This search looked among 14 crystals of three elements for one with a maximum zone-centre phonon frequency without LO shift of 430 cm⁻¹, within 20 cm⁻¹, calculating one candidate after another with PBEsol in the unnamed code. Earlier calculations had already given the mean nearest-neighbour distance of every candidate. These values are listed below.

| candidate | structure | mean nearest-neighbour distance (Å) |
|---|---|---|
| Sc3AlCu2 | P4/mmm | 2.790 |
| Pd3TeO6 | R3 | 2.043 |
| CdSnSe2 | P4/mmm | 2.891 |
| In2Pb3O6 | I4/mmm | 2.183 |
| ZnCu2O4 | I4_1/amd | 1.848 |
| TaCrO4 | Pmn2_1 | 1.908 |
| V2Zn5Pt | C222 | 2.616 |
| LiNbO3 | R3c | 1.916 |
| Na3VTe4 | P-43m | 2.722 |
| ZrNiSi2 | Pmn2_1 | 2.440 |
| ThZr2O6 | C2/m | 2.061 |
| TiMoGe | I4/mmm | 2.598 |
| V2AlN | P6_3/mmc | 2.159 |
| SrTiO3 | Amm2 | 2.064 |

The choice was guided by earlier results for crystals of three elements, in which a larger mean nearest-neighbour distance mostly went with a lower maximum zone-centre phonon frequency without LO shift. TiMoGe came first and gave a maximum zone-centre phonon frequency without LO shift of 288 cm⁻¹. The value was below the target. A smaller mean nearest-neighbour distance was needed, and ZrNiSi2, at 2.440 Å, gave 416 cm⁻¹. That result was within the tolerance, and the search among the crystals ended with this one.